At what isotropic strain does the shortest interatomic distance of MgB2 (P6/mmm) reach 1.824 Å, within 0.004 Å? Calculations with PBEsol in the unnamed plane-wave code answer this. The available settings are -2.5, -2, -1.5, -1, -0.5, 0, +1, +1.5, +2, +2.5 and +3 %. No others can be computed.

The first setting tried is 0 %. It yields 1.769 Å. The result is too low, and stretching the lattice lengthens the bonds. So +1 % is the next setting. It yields 1.787 Å.

A straight line through the last two runs reaches the target near +3.06 %. The nearest available setting is +3 %, which gives 1.822 Å. Close enough to the target of 1.824 Å. The search ends after three runs.

The following table gathers the runs above in the order made.

| strain (%) | shortest distance (Å) |
|---|---|
| 0 | 1.769 |
| 1 | 1.787 |
| 3 | 1.822 |